Calculations with PBE in Quantum ESPRESSO 7.5 are used to find the thickness of a film with (111) faces at which the band gap of BaF2 (fluorite) equals 6.010 eV within 0.005 eV. Runs are restricted to 7.2, 10.8, 14.4 and 18 Å, and the search is confined to these settings.

The first run, at 18 Å, gives 6.110 eV. The opening run, at the extreme setting, gave a value above the target. That leaves settings on a single side, and 10.8 Å came next, with a result of 6.067 eV.

The last step went the right way but not far enough, so 7.2 Å comes next. It gives 6.007 eV. That result is within the tolerance, and the search stops after three runs.